Memo: biaxial strain in the (0001) plane needed to reach a target band gap for ScGaIn2O6 (R3)

Target: a band gap of 1.912 eV for ScGaIn2O6 (R3), within 0.020 eV. The setting varied is biaxial strain in the (0001) plane, and the band gap is calculated with PBEsol using VASP 6.6.1. All geometries come from an earlier relaxation with PBE. Only the following settings can be checked: -1.2, 0, +1.2 and +2.4 %.

At 0 %, the starting point, the result is 2.172 eV.

Too high. With only one point the direction is unclear, so +2.4 % was tried next, giving 1.918 eV. That is within tolerance of the target, so the search stops here.